We look for the pressure that gives Cd2SnTeSe2 (P3m1) a mean nearest-neighbour distance of 2.85 Å, within 0.01 Å. Each run is a PBE calculation in VASP. The available settings are 0, 1.5, 3 and 6 GPa. No other values can be used.

The first run is at 1.5 GPa. It gives 2.91 Å. The current value is too high. Because pressure usually brings the atoms closer together, the next setting is 6 GPa. This run gives 2.85 Å. That meets the target of 2.85 Å. No more runs are needed.